## Finding the biaxial strain in the (100) plane that gives Al3Ga2As2P3 (Cm) a chosen volume per atom

For Al3Ga2As2P3 (Cm), the task is to find the biaxial strain in the (100) plane at which the volume per atom equals 21.605 Å³ to within 0.060 Å³. The runs below are GFN1-xTB calculations done in tblite 0.8.0. Calculations are available at -4.5, -3, -1.5 and 0 % and at no other settings.

The first run, at 0 %, gives 22.040 Å³. To correct a value that is too high, we use the fact that stretching a crystal usually gives it more volume. This leads to -1.5 %, and the run gives 21.622 Å³. This meets the tolerance, and the search finishes.